Crystals that contain boron with a prescribed longitudinal speed of sound

Which of the 15 crystals that contain boron has a longitudinal speed of sound of 4.535 km/s, within 0.200 km/s, is found by calculating candidates in turn with SevenNet-l3i5 in SevenNet 0.13.0. For each candidate, the volume per atom is already available from previous calculations:

```
candidate   structure  volume per atom (Å³)
MnFe2NiB2        Cmm2                  9.10
Al6GaBP8        F-43m                 19.23
Nb2VB6           R-3m                  8.96
CoNiB2           Amm2                  7.92
Mn5B2            C2/c                  9.40
YCoNi3B          C222                 12.39
Ta2BP            R-3m                 14.15
Sr2MgB2S6        C2/m                 21.42
Mn2GaB2          Cmmm                  9.33
Nb2BC            R-3m                 11.93
NbV2B6           R-3m                  8.47
FeCoB2         P2_1/m                  7.88
RbMg2BO3F2        R32                 18.07
HfB2           P6/mmm                  9.97
LaCr2B6          Immm                  9.58
```

The choice is guided by earlier results for crystals that contain boron: in these, a larger volume per atom mostly comes with a lower longitudinal speed of sound.

The search begins with Nb2BC, which gives 8.293 km/s. The last result is too high, so the next candidate has a larger volume per atom: Sr2MgB2S6, with 21.42 Å³. It gives 4.489 km/s. The result is within the tolerance, so this is the crystal that was looked for.